This section describes a search for the biaxial strain in the (001) plane that brings the volume per atom of SrF2 (fluorite) to 16.29 Å³, within 0.02 Å³. All runs use PET-OMat-S+D3(BJ) in UPET 0.3.1. The set of admissible settings is restricted to -2.25, -1.5, -0.75 and 0 %.

A first calculation is carried out at 0 %. It gives 16.46 Å³. At this stage the result is too high. It is known that stretching a crystal usually gives it more volume. The search therefore moves to -0.75 %, where the calculated value is 16.30 Å³. This is sufficiently close to 16.29 Å³, and the search concludes at this point.